At what strain along [0001] under uniaxial stress does the birefringence of Mg2ZnO3 (P-3m1) reach -0.0234, within 0.0005? Calculations with PBEsol+D3(BJ) in the unnamed plane-wave code were used to find out. Calculations are available only at the following settings: -1.5, -1, -0.5 and 0 %.

A first calculation at 0 % yields -0.0207.

The first run sat at one end of the available settings and its value came out too high. That leaves only the settings on one side, so the next run uses -0.5 %, which gives -0.0233.

This is within the tolerance of the target, so the search stops here after two runs.